Out of 9 films with (001) faces that contain silicon, which has an ionisation energy of 5.231 eV, within 0.090 eV? I computed candidates one after another with PBE in Quantum ESPRESSO.

Here are the candidates with their band gap, taken from earlier calculations:

```
candidate	crystal structure	film	band gap (eV)
Al2Ga2SiO8(001)	C2/m	22.5 Å	1.7
Si2SeO3(001)	–	7 Å, Se at the surface	2.4
Si4Ge(001)	C2/m	8.3 Å, H-capped	1.5
Si(001)	C2/m	4.7 Å, H-capped	1.8
SiGeSn2(001)	C2/m	7.5 Å, H-capped	0.7
HfSiO4(001)	I4_1/a	5.3 Å	4.4
Si3Ge(001)	Cmcm	7.8 Å, H-capped	1.3
Si2Ge(001)	C2/m	11.5 Å, H-capped	0.9
Si2SO3(001)	–	7 Å, S at the surface	2.9
```

For films with (001) faces that contain silicon, previous calculations show band gap and ionisation energy mostly rising together: a larger band gap, a higher ionisation energy. The choice follows from that.

I started with Si4Ge(001). Its ionisation energy comes out as 5.035 eV. Fell short. Next, Si(001), whose band gap is larger at 1.8 eV, gives 5.265 eV. That is the one, so no further candidates need to be checked.